**Density of NiSi2 (I4/mcm) as a function of biaxial strain in the (001) plane, and where it meets the target**

For NiSi2 (I4/mcm), the aim is to find the biaxial strain in the (001) plane at which the density becomes 5.099 g/cm³, within 0.009 g/cm³. This was done with r2SCAN, using the unnamed code. Keep in mind that we can run it at 0, +0.8, +1.6 and +2.4 %, and at no other setting.

I started at 0 %, which gave 5.223 g/cm³. The value so far is too high. Since stretching a crystal usually lowers its density, the next setting belongs on the side that corrects this, so I tried +1.6 %, which gives 5.103 g/cm³. That meets the target within the tolerance, so there was no need to go further. In all, the search used two runs.